Using MACE-MPA-0 in MACE, we calculated the mean nearest-neighbour distance of one candidate at a time, looking among 10 crystals of space group I-4 that contain oxygen for a value of 1.783 Å within 0.020 Å. For every candidate, the mean atomic mass had been known beforehand. The table below gave it.

| candidate | mean atomic mass (u) |
|---|---|
| SrCaTiSnO6 | 39 |
| SrCaHfIrO6 | 59 |
| Zr2HfGeO8 | 47 |
| AgSnBO4 | 43 |
| Ti2SiGeO8 | 27 |
| Hf2SiGeO8 | 49 |
| Zr2SiGeO8 | 34 |
| HfTiGe2O8 | 42 |
| KLaZrSnO6 | 48 |
| ScPO4 | 23 |

Among crystals of space group I-4 that contain oxygen, earlier results showed that the mean nearest-neighbour distance was mostly larger where the mean atomic mass was higher. The search followed this trend.

For the first candidate, SrCaHfIrO6, the calculation gave 2.127 Å.

Being too high, the result led to the choice of SrCaTiSnO6, a crystal with a lower mean atomic mass of 39 u, which yielded 2.094 Å.

The last value exceeded the target, so ScPO4, with its lower mean atomic mass of 23 u, was calculated next, giving 1.609 Å.

Drawing a straight line through the last two results, we estimated that the target lay at a mean atomic mass of about 29 u. The closest remaining candidate was Ti2SiGeO8 (27 u), which gave 1.775 Å.

This crystal fell within the tolerance, so the search was complete after four runs.